# Finding the strain along [11-20] under uniaxial stress that gives ZnSe (P6_3mc) the wanted volume per atom

For ZnSe (P6_3mc), we look for the strain along [11-20] under uniaxial stress at which the volume per atom comes to 22.57 Å³, allowing 0.01 Å³ either way. We use Stillinger-Weber in LAMMPS 22 Jul 2025 for each calculation. One practical point before we go on: calculations can be done only at -2.4, -1.6, -0.8 and 0 %.

For a start, we try 0 %, which gives 22.77 Å³. Our result is too high, so we need to move the setting. We know that stretching a crystal usually gives it more volume. That points us to −1.6 %, which gives 22.63 Å³.

With a straight line through the two latest results, we expect the target near −2.29 %. The nearest setting we have is −2.4 %, and there we get 22.57 Å³. We have hit the target of 22.57 Å³ closely enough, so no more runs are needed. In total the search took three runs.